Here is how I found the biaxial strain in the (0001) plane at which Ca4Cu2PbBi (R-3m) has a mean nearest-neighbour distance of 3.153 Å, to within 0.001 Å. All runs were done with PBE in GPAW. Bear in mind that the calculations can be set up at -2.25, -1.5, -0.75 and 0 % and at no other settings.

I started at 0 % and got 3.161 Å. The value so far was too high, and since stretching a crystal usually moves its atoms apart, the next setting had to lie on the side that corrects this. I chose -1.5 %, which gave 3.144 Å. From a linear estimate based on the last two runs, the target should lie near -0.71 %, so I went to the nearest available setting, -0.75 %, and got 3.153 Å. Since this lies within the tolerance, the search was complete after three runs.

To keep things in one place, I have collected all of those runs below, in the order they were made.

```
strain (%)	mean nearest-neighbour distance (Å)
0	3.161
-1.5	3.144
-0.75	3.153
```